## The pressure at which Y2ScAlN4 (P2/m) reaches a set volume per atom

Runs with r2SCAN in VASP are used to find the pressure at which Y2ScAlN4 (P2/m) reaches a volume per atom of 12.11 Å³. A deviation of up to 0.02 Å³ is accepted. Calculations are available only at 0, 2, 4 and 6 GPa.

Run 1 is at 4 GPa and gives 12.06 Å³. A result that is too low calls for a change of setting. The change is chosen because pressure lowers the volume per atom. 2 GPa is taken next. It yields 12.18 Å³. Settings 2 GPa and 4 GPa are neighbours. One result lies above 12.11 Å³, the other below it. Both are outside the tolerance. The closer result belongs to 4 GPa and is 12.06 Å³. A linear estimate places the target at about 3.2 GPa.